The aim was to find which of 11 sheets that contain selenium had a minimum direct gap of 1.535 eV, within 0.040 eV. The minimum direct gap was calculated for one candidate at a time with r2SCAN+rVV10 in VASP.

The table below lists the mean nearest-neighbour distance of the candidates, taken from earlier calculations.

| candidate | form | mean nearest-neighbour distance (Å) |
|---|---|---|
| WSe2 | 2 layers | 2.53 |
| Ge2TeSe | 2 layers | 2.63 |
| WMoSeS3 | single layer | 2.42 |
| Ge4TeSe3 | 2 layers | 2.56 |
| ZrSeS | parallel, S over Zr | 2.61 |
| SnSb2Te2Se2 | single layer | 2.90 |
| GeSb2Te3Se | single layer | 2.89 |
| PtSeS | turned 180°, Se over Se | 2.44 |
| GeBi2Se4 | single layer | 2.81 |
| GaInSe3 | single layer | 2.49 |
| WMoTe3Se | 2 layers | 2.63 |

The choice of the next candidate was guided by earlier results for sheets that contain selenium: in these, a larger mean nearest-neighbour distance was mostly found together with a smaller minimum direct gap.

The first calculation, for GeSb2Te3Se, gave a minimum direct gap of 0.765 eV. This was too low, so a crystal with a smaller mean nearest-neighbour distance came next: WSe2, with a mean nearest-neighbour distance of 2.53 Å. It gave 1.649 eV. From the last two results, a straight line pointed to a mean nearest-neighbour distance of about 2.58 Å. The remaining crystal closest to this was Ge4TeSe3, with 2.56 Å. Its result was 1.206 eV. The search ended without a match. Based on the results obtained and the rule that guided the search, the wanted crystal was expected to have a mean nearest-neighbour distance between 2.53 Å and 2.56 Å, but none of the untried candidates fell in that range. The closest result was that of WSe2, at 1.649 eV.